This brief looks for the biaxial strain in the (001) plane at which RbCdSb (P4/nmm) has a volume per atom of 35.15 Å³, to within 0.07 Å³. The calculations use rSCAN and are run with VASP 6.6.1. For reference, the available settings are -1.2, 0, +1.2 and +2.4 %, and no others.

At +2.4 %, the first calculation yields 35.68 Å³.

A value that is too high calls for a change of setting, and stretching a crystal usually gives it more volume. The next choice is +1.2 %, with a result of 35.19 Å³. The value is now close enough to 35.15 Å³, and the search ends after two runs.